### Finding the strain along [110] under uniaxial stress that gives InPd (CsCl type) a chosen mean nearest-neighbour distance

At which strain along [110] under uniaxial stress does the mean nearest-neighbour distance of InPd (CsCl type) reach 2.7981 Å, within 0.0010 Å? Calculations with PBEsol in Quantum ESPRESSO answer this. For this question the available settings are -3, -2, -1 and 0 %. No other values can be computed.

The result of the first run, at -2 %, is 2.7894 Å.

Here the value is too low, and stretching a crystal usually moves its atoms apart. This points to 0 % as the next setting, which yields 2.8094 Å.

The last two results, joined by a straight line, reach the target at about -1.1 %. A run at -1 %, the nearest setting, gives 2.7980 Å.

The result lies within the tolerance, and the search stops here.